The goal is an elastic constant C11 of 44.8 GPa, within 3.0 GPa. The candidates are 10 crystals of four elements. We compute them one by one using PBE+D3 in CP2K 2026.2. Earlier calculations already give the formation energy for each candidate. The table shows them.

| candidate | structure | formation energy (eV/atom) |
|---|---|---|
| AlTlAsP | P3m1 | -0.1418 |
| Al3SbAsP | P3m1 | -0.3747 |
| Al2GePbI2 | P3m1 | -0.2441 |
| LiAgBrCl | P4/mmm | -1.1577 |
| Ba2Ag2AsP | P-6m2 | -0.7906 |
| CaLi4Se2I2 | P4/mmm | -1.4512 |
| Ba2Ag2BiP | P-6m2 | -0.6636 |
| AlGa2As2P | I-4m2 | -0.4372 |
| BaLi4Se2I2 | P4/mmm | -1.4455 |
| LiIn2AgTe4 | I-4 | -0.5543 |

Here is a rule of thumb for crystals of four elements. When the formation energy is higher, the elastic constant C11 is mostly higher, too. Earlier results support this, and we use it to choose. The first candidate is Al2GePbI2. Its elastic constant C11 comes out at 49.2 GPa. The value is above the target. Next comes a crystal with a lower formation energy: Al3SbAsP, at -0.3747 eV/atom. Its result is 121.8 GPa. That is a step back. Al3SbAsP moved away from the target, against the trend. So the formation energy alone does not decide it. With the result above the target, BaLi4Se2I2 is calculated next, as its formation energy of -1.4455 eV/atom is lower. This yields 43.7 GPa. This is close enough to 44.8 GPa. So this crystal is the one we wanted.